## Search over isotropic strain for a chosen volume per atom of MoTe2 (P6_3/mmc)

Target: a volume per atom of 25.66 Å³ for MoTe2 (P6_3/mmc), within 0.09 Å³. Calculations with PBE+D3(BJ) in the unnamed code search over isotropic strain. Runs can be made at 0, +0.6, +1.2, +1.8 and +2.4 % and at no other settings.

Run one: 0 %, with 24.17 Å³. The current value is too low. As a stretched lattice has more volume per atom, the search steps to +0.6 % and obtains 24.61 Å³.

The last two runs, joined by a straight line, point to about +2.03 %. +1.8 % is the closest available and gives 25.50 Å³. The last step went the right way but not far enough. At +2.4 %, further on, the result is 25.95 Å³. Neither +1.8 % nor +2.4 % gives a result within tolerance of the target, 25.66 Å³, although the target lies between their results. The nearer one is +1.8 % (25.50 Å³). By a straight line between the two, the target would be reached at about +2.01 %.